Find the biaxial strain in the (0001) plane that brings the volume per atom of FeNi4Pt (P3m1) to 12.097 Å³ within 0.020 Å³. Calculations use PET-OMat-S in UPET 0.3.1. Restrict the search to -1, -0.5, 0, +0.5 and +1 %, since these are the only settings at which runs can be carried out.

At 0 % the result is 12.029 Å³. At present the value is too low. It is known that stretching a crystal usually gives it more volume, so the search moves to +0.5 %. This gives 12.104 Å³. That lies within the tolerance, and the search is complete after two runs. By interpolation, the setting for exactly 12.097 Å³ is about +0.453 %.